Among 16 crystals that contain gallium, one with a minimum direct gap of 1.510 eV, within 0.080 eV, is sought. Each candidate gets a separate r2SCAN calculation in GPAW 26.7.0. The volume per atom of every candidate is known from earlier calculations:

| candidate | volume per atom (Å³) |
|---|---|
| GaInAsP (R3m) | 24.307 |
| LiGaSi (half-Heusler) | 17.009 |
| LiGa2CuSe4 (I-4) | 22.562 |
| Ca5Ga2As6 (Pbam) | 24.001 |
| Ga3AsP2 (P3m1) | 21.308 |
| SrGaSnH (P3m1) | 22.115 |
| GaP (Pa-3) | 18.942 |
| Ga2SeS (Pmn2_1) | 24.558 |
| Ga2In6Te7S (Amm2) | 30.996 |
| GaAlAs2 (P-4m2) | 22.927 |
| Ga3CuAs2Se2 (P-4m2) | 22.438 |
| GaInCdSe4 (P222) | 27.627 |
| AlGaIn2As4 (Cm) | 25.469 |
| GaIn3Te2Se2 (F222) | 29.672 |
| ScAlGa2O6 (R3) | 9.961 |
| Ga3In2As5 (Imm2) | 24.958 |

Earlier results for crystals that contain gallium show that a larger volume per atom mostly goes with a smaller minimum direct gap. This guides the choice.

The first candidate is Ca5Ga2As6, with a minimum direct gap of 0.397 eV. Below the target. Next is GaP, whose volume per atom is smaller at 18.942 Å³, giving 0.538 eV. Too low, so the search moves to a smaller volume per atom and takes LiGaSi (17.009 Å³), which yields 1.524 eV. The search ends here. This crystal meets the target of 1.510 eV.